### Searching among crystals that contain tin for a chosen density

We look for a crystal with a density of 8.24 g/cm³, within 0.30 g/cm³, among 12 crystals that contain tin, calculating one candidate after another with MS2 in VASP 6.6.1. The candidates and their known values of mean atomic mass are these:

| candidate | structure | mean atomic mass (u) |
|---|---|---|
| ZrPtSn | half-Heusler | 135 |
| CdSnSe2 | P4/mmm | 97 |
| ZnSn3 | P6_3/mmc | 105 |
| CaGeSn2O6 | P4/mmm | 45 |
| Ge5Sn3 | Pm | 90 |
| SnO2 | C222_1 | 50 |
| Si3Ge6SnPb2 | P31m | 88 |
| NiCu2Sn | Heusler | 76 |
| IrSn2 | fluorite | 143 |
| Ti3Sn | Cu3Au type | 66 |
| Tl2SnCl6 | Fm-3m | 82 |
| Si5SnN8 | Pm | 27 |

For crystals that contain tin, past results indicate that the mean atomic mass and the density tend to rise together. A higher mean atomic mass therefore points to a higher density, which informs the next choice.

The search opens with IrSn2, and the result is 11.27 g/cm³. Since the value is above the target, a crystal with a lower mean atomic mass comes next. Ge5Sn3, whose mean atomic mass is 90 u, yields 5.46 g/cm³. Joining the last two results with a straight line gives a mean atomic mass of about 115 u for the target, and among the remaining crystals ZnSn3 (105 u) lies nearest. Its result is 7.49 g/cm³. The last result is too low. Going to a higher mean atomic mass means ZrPtSn, with 135 u, and its result is 10.56 g/cm³. That brings the search to a close, empty-handed. Both the rule used to pick candidates and the results in hand indicate that the crystal sought would have a mean atomic mass in the range from 105 u to 135 u. There is, though, no candidate yet to be tried within that range. Across all four runs, the nearest figure was 7.49 g/cm³, for ZnSn3.